Which of 12 crystals that contain tantalum has a formation energy of -0.137 eV/atom, within 0.030 eV/atom? The formation energy is calculated with SCAN in GPAW, one candidate at a time. Each candidate's mean atomic mass is already available. The table shows it:

```
candidate,structure,mean atomic mass (u)
TaPtRu2,Heusler,144.5
TaSe4,P4/mcc,99.4
TiTaW2,Pmmm,149.1
TaC,rock salt,96.5
TaNbC2,P-6m2,74.5
TaRuGe,P-6m2,118.2
TaRu,CsCl type,141.0
TaMo,CsCl type,138.4
TaVW2,Pmmm,149.9
TaW2Mo,Pmmm,161.1
TiTaRu2,Heusler,107.7
TaP,WC type,106.0
```

We rely on a trend seen in crystals that contain tantalum. There, the formation energy is mostly higher when the mean atomic mass is higher. The trend applies only to crystals that contain tantalum. We start with TaC, which gives -0.640 eV/atom. The result is below the target, so we pick a crystal with a higher mean atomic mass. This is TaRu, with 141.0 u. It yields -0.346 eV/atom. Below target. We move to a higher mean atomic mass and calculate TaW2Mo, at 161.1 u. This gives -0.098 eV/atom. Drawing a straight line through the last two points gives a mean atomic mass near 157.9 u. TaVW2, at 149.9 u, is the nearest remaining choice. It yields -0.056 eV/atom. With TaVW2, the value went the wrong way. The mean atomic mass alone does not decide the outcome. We go on. Since the result is too high, the next choice is TaPtRu2, with a lower mean atomic mass of 144.5 u. The calculation gives -0.118 eV/atom. This crystal is the one we were looking for. The search ends after five runs.